A crystal with a chosen band gap among crystals of three elements

The task is to find which of 13 crystals of three elements has a band gap of 6.692 eV, within 0.200 eV. The band gap is calculated for one candidate at a time, with G0W0@PBEsol in VASP 6.6.1. The crystal structures were relaxed beforehand with PBEsol.

Known values of the mean atomic mass for the candidates are these.

```
candidate,structure,mean atomic mass (u)
ZrCoBi,half-Heusler,119.7
WPbO4,I4_1/a,75.8
NaNO3,R-3c,17.0
HfTi3O8,P2/m,37.5
Al2InP3,Imm2,43.6
MgZnO2,Pmm2,30.4
InAlN2,Pmn2_1,42.5
Si3GeO8,Immm,23.7
GaInN2,Cm,53.1
ZrHfO4,I-4m2,55.6
SiGe3O8,R-3,31.2
ZrTiO4,I-4m2,33.8
Li2AlPt,F-43m,59.0
```

Earlier results for crystals of three elements show a trend. Those with a higher mean atomic mass mostly have a smaller band gap. This guides the choice. The rule applies only to crystals of three elements. The search starts with Li2AlPt. The result is 0.000 eV. Too low. The next pick is NaNO3, whose mean atomic mass is lower, at 17.0 u. The result is 7.146 eV. A straight line through the last two results puts the target at a mean atomic mass of about 19.7 u. Of the remaining candidates, Si3GeO8 comes nearest, at 23.7 u. It gives 6.581 eV. This is the crystal sought. The search is complete.